Among 12 crystals of space group Cmc2_1, the question is which has a density of 5.8 g/cm³, within 0.2 g/cm³. To answer it, candidates are calculated in turn with SevenNet-l3i5 in SevenNet.

The following table gives the known mean atomic mass of every candidate.

```
candidate  mean atomic mass (u)
NaCuO2                    29.63
La2Hf2O7                  67.89
Sr2Nb2O7                  43.00
LaTaO4                    63.98
Li4SnS3O                  28.74
AlIn2N3                   49.77
Ga4CO4                    39.43
In4CO4                    59.48
WP2                       81.93
BaSrCuP2                  70.09
BaSrSnO4                  58.24
Al4CO4                    20.44
```

Earlier data on crystals of space group Cmc2_1 show a tendency that helps here. Those with a higher mean atomic mass mostly also have a higher density, and the next candidate is chosen accordingly.

First calculated is WP2, and the result is 9.1 g/cm³. Since the result lies above the target, we turn to a crystal with a lower mean atomic mass. This is AlIn2N3, at 49.77 u, and it gives 5.9 g/cm³. With this result the search is complete, and this is the crystal that was looked for.